The task is to find, among 12 crystals of space group Pnma, one whose bulk modulus is 32 GPa to within 6 GPa. Each candidate is calculated in turn with PET-OMAD-S in UPET.

Before starting, it helps to look at what is already known. The mean nearest-neighbour distance of each candidate has been calculated before and is given below.

| candidate | mean nearest-neighbour distance (Å) |
|---|---|
| HfWSi | 2.572 |
| ZrPdSi | 2.560 |
| BaH2 | 2.633 |
| GaIr | 2.535 |
| ZrPtSi | 2.563 |
| HfPtSi | 2.549 |
| TiPtSi | 2.461 |
| BaZrS3 | 2.635 |
| TiPdSi | 2.471 |
| Ca2Si | 2.998 |
| Ta2C3 | 1.827 |
| PdGe | 2.486 |

Earlier results for crystals of space group Pnma suggest a trend: a larger mean nearest-neighbour distance usually comes with a lower bulk modulus. The choice of candidates follows this trend.

The first candidate is BaZrS3, and its bulk modulus comes out as 52 GPa.

Too high. We therefore choose Ca2Si, with a larger mean nearest-neighbour distance of 2.998 Å, and obtain 37 GPa.

This crystal meets the target of 32 GPa within the tolerance, so it is the one we were looking for. The search took two runs.